### Screening of crystals with the wurtzite structure for a prescribed minimum direct gap

Objective: identify which of 11 crystals with the wurtzite structure has a minimum direct gap of 2.974 eV, within 0.100 eV. The minimum direct gap is calculated for one candidate at a time with r2SCAN in Quantum ESPRESSO. Atomic positions and cell parameters were taken from a preceding PBEsol relaxation. Candidates and their known mean atomic mass:

| candidate | mean atomic mass (u) |
|---|---|
| CuCl | 49.50 |
| BeO | 12.51 |
| AuCl | 116.21 |
| ZnS | 48.72 |
| CdS | 72.23 |
| SiC | 20.05 |
| AlN | 20.49 |
| AlP | 28.98 |
| BP | 20.89 |
| ZnO | 40.69 |
| AgCl | 71.66 |

Selection rule, valid for crystals with the wurtzite structure: a higher mean atomic mass mostly indicates a smaller minimum direct gap, according to earlier results. Starting with AgCl, the calculation yields a minimum direct gap of 1.542 eV. The value is too low. ZnS, with its lower mean atomic mass of 48.72 u, is calculated next and yields 2.807 eV. Since the value falls short of the target, the search moves to a lower mean atomic mass. ZnO, at 40.69 u, gives 1.274 eV. ZnO moves the result in the wrong direction. The rule based on mean atomic mass does not hold in this case, and the search is continued. To raise the result, AlN is chosen, whose mean atomic mass is lower (20.49 u). Its value is 4.668 eV. A straight line through the last two results puts the target at a mean atomic mass of about 30.57 u. Of the remaining candidates, AlP (28.98 u) comes nearest. It gives 2.883 eV. This crystal is the one sought, and the search ends.